This section looks for one among 9 crystals of space group Amm2 with a mean nearest-neighbour distance of 2.53 Å, within 0.02 Å. Candidates are calculated one at a time with PBEsol in GPAW.

For each candidate, the known mean atomic mass is listed below.

| candidate | mean atomic mass (u) |
|---|---|
| Mg3ZnS3O | 31 |
| Si5GeSnC | 43 |
| AgAu2Sn | 155 |
| GePbH8 | 29 |
| SrTaNb2O6 | 55 |
| Zr3Ru2MoSi3 | 73 |
| AgGaS2 | 60 |
| TaNb2N3 | 68 |
| ZrPtSi4 | 66 |

For crystals of space group Amm2, a higher mean atomic mass mostly goes with a larger mean nearest-neighbour distance. The search uses this as a guide.

The first candidate is Si5GeSnC. Its mean nearest-neighbour distance comes out as 2.20 Å. Since this is too low, TaNb2N3 is chosen next. Its mean atomic mass, 68 u, is higher. It gives 2.21 Å. This is too low. So the next candidate should have a higher mean atomic mass. It is Zr3Ru2MoSi3, with a mean atomic mass of 73 u. It gives 2.56 Å. No crystal met the target. The search rule and the computed values together suggest a mean atomic mass of 68 u to 73 u. Every untried candidate lies outside this range. In total, three runs were made. The closest result was 2.56 Å, obtained for Zr3Ru2MoSi3.